The strain along [0001] under uniaxial stress at which Si8Ge3Sn (P3m1) attains a uniaxial stress of 2.9 GPa, within 0.3 GPa, is sought through calculations with PBE in VASP. Results are available solely for -2, -1, +1 and +2 %.

Initially, at −2 %, the value is −3.1 GPa. The value so far is too low. Since more stretching needs more tensile stress, the next run uses −1 %, which gives −1.6 GPa.

By a straight line through the two latest runs, the target lies at about +2.0 %, so +2 % is next, giving 3.0 GPa. This meets the target within the tolerance and concludes the search.